Finding the thickness of a film with (001) faces that gives Al (fcc) the wanted work function

At which thickness of a film with (001) faces does the work function of Al (fcc) reach 4.462 eV, within 0.005 eV? We answer this with LDA calculations in GPAW 26.7.0. The crystal structures used here are relaxed beforehand with PBEsol. Only 6, 10, 14.1 and 18.1 Å are available as settings for the runs.

We begin with 18.1 Å, which gives 4.279 eV. We begin at the edge of the range and get a value that is too low. This leaves one direction open, so we continue with 10 Å and obtain 4.452 eV. Since the last step helps but is too small, we go on to 6 Å and obtain 4.465 eV. The run at 6 Å gives 4.465 eV and so meets the target of 4.462 eV.